The task: find the share of Cu replaced by Ag that gives CuSn (NiAs type) a mean nearest-neighbour distance of 2.585 Å, within 0.008 Å. We use PBEsol in the unnamed code. Only the settings 0, 33.3, 66.7, 83.3 and 100 % are available for a run, and the search stays within them.

A first run at 83.3 % returns 2.723 Å. The result lies above the target, and one run leaves the direction open. We therefore calculate at 66.7 % and find 2.705 Å. We continue in the same direction to 33.3 %, since the last step did not go far enough. The result is 2.606 Å. The direction is right, the step too small. At 0 %, further along, we obtain 2.587 Å. That is close enough to the target of 2.585 Å, and the search ends here.